Here is our question. Which of 8 crystals with the cubic Laves structure has a formation energy of -0.48 eV/atom, within 0.02 eV/atom? We calculate the formation energy for one candidate at a time, using LDA in VASP.

Before starting, look at the mean atomic mass. The table gives it for all candidates.

\begin{tabular}{lr}
\hline
candidate & mean atomic mass (u) \\
\hline
MgCu2 & 50.5 \\
MgAg2 & 80.0 \\
Li2Mg & 12.7 \\
CaLi2 & 18.0 \\
Li2Y & 34.3 \\
YPt2 & 159.7 \\
NbCo2 & 70.3 \\
YAg2 & 101.5 \\
\hline
\end{tabular}

Earlier results for crystals with the cubic Laves structure show a trend. Those with a higher mean atomic mass mostly have a lower formation energy. We use this to guide our choice.

We start with Li2Y. The calculation gives 0.12 eV/atom. The result is above what we want. We turn to YAg2, which has a higher mean atomic mass of 101.5 u. Its calculation gives -0.22 eV/atom. By a straight line through the last two points, the target lies near 152.9 u in mean atomic mass. YPt2 (159.7 u) is nearest and gives -1.13 eV/atom. This search ends without finding the wanted crystal. The results so far narrow the mean atomic mass down to a range. The search rule narrows it in the same way. That range runs from 101.5 u to 159.7 u. No untried candidate has a mean atomic mass inside it. The closest we came was YAg2, at -0.22 eV/atom.